Take Mn5FeSn2 (Amm2). We change its biaxial strain in the (010) plane until the maximum atomic spin moment is 1.837 μB, within 0.004 μB. The calculations are PBE, done in the unnamed plane-wave code. There are runs at -2.4, -1.2, 0, +1.2 and +2.4 %. Those are the only settings we can use.

At -2.4 %, the first run gives 1.727 μB. At the extreme setting used first, the computed value is too low. The remaining settings lie on a single side, and 0 % is taken next. It gives 1.784 μB. Use the last two points for a linear estimate. That gives about +2.2 %. The available setting nearest to it is +2.4 %, with 1.847 μB. The target lies between the results at 0 % and +2.4 %. So we try +1.2 %, which is in between. It gives 1.825 μB. So no available setting meets the target of 1.837 μB. The neighbours +1.2 % and +2.4 % bracket it. Both results miss the tolerance. The nearer one is +2.4 %, giving 1.847 μB. A linear estimate puts the target at about +1.9 %.